At what pressure does Ag3Sn (P-6m2) reach a density of 10.795 g/cm³, to within 0.040 g/cm³? To find out, we run LDA calculations in GPAW at several settings. Calculations are possible at 0, 2.5, 5, 7.5 and 10 GPa, and at no other settings.

At 0 GPa, the first calculation comes out at 10.167 g/cm³. The result so far is too low. Since pressure raises the density, the next run moves to 2.5 GPa, which gives 10.399 g/cm³. The last two results, joined by a straight line, point to about 6.8 GPa. Running at the nearest available setting, 7.5 GPa, gives 10.805 g/cm³. That is close enough to 10.795 g/cm³, and the search ends after three runs.